### Finding the thickness of a film with (0001) faces that gives Li (hcp) the wanted work function

We seek the thickness of a film with (0001) faces at which Li (hcp) attains a work function of 3.43 eV to within 0.01 eV, determining it through r2SCAN calculations in GPAW 26.7.0. It should be kept in mind that the available settings are limited to 5, 10, 15 and 20 Å.

A calculation at 15 Å provides the starting value of 3.26 eV. The first value undershoots, and to learn which way to proceed a run at 10 Å is added, which gives 3.36 eV. The previous step fell short, though in the correct direction, and a run at 5 Å beyond it gives 3.43 eV. This value is within the tolerance of the target, so no further runs were needed, and the search was complete after three runs.